Searching among crystals of three elements for a target effective hole mass

To find a crystal with an effective hole mass of 1.995 mₑ, within 0.070 mₑ, among 11 crystals of three elements, the candidates are calculated successively with revTPSS in VASP 6.6.1. The geometries were not optimised in this step, having previously been relaxed with r2SCAN.

Previous calculations supply the following values of the minimum direct gap for the candidates.

| candidate | structure | minimum direct gap (eV) |
|---|---|---|
| Zr3HfO8 | C2/m | 3.765 |
| ZrSiO4 | P321 | 5.035 |
| GeSnO4 | Pnc2 | 1.640 |
| Cd5Te4Se | R3m | 0.589 |
| TiRuO3 | Cc | 0.934 |
| Ge2PN3 | P2_1 | 1.570 |
| ZrGeO4 | Pmmn | 1.319 |
| In3AsP2 | Imm2 | 0.364 |
| Mg4As2Se | P-6m2 | 0.859 |
| Na2Hf3Cl8 | R3m | 0.434 |
| Al3SbAs2 | I-4m2 | 1.325 |

For crystals of three elements, earlier results suggest that a larger minimum direct gap usually accompanies a larger effective hole mass, and the candidates are chosen with this in mind.

The first calculation, for ZrGeO4, gives an effective hole mass of 1.361 mₑ.

Being too low, this value points to a crystal with a larger minimum direct gap. GeSnO4, with 1.640 eV, is calculated next and gives 2.011 mₑ.

With this value, the crystal meets the target of 1.995 mₑ and the search is complete after two runs.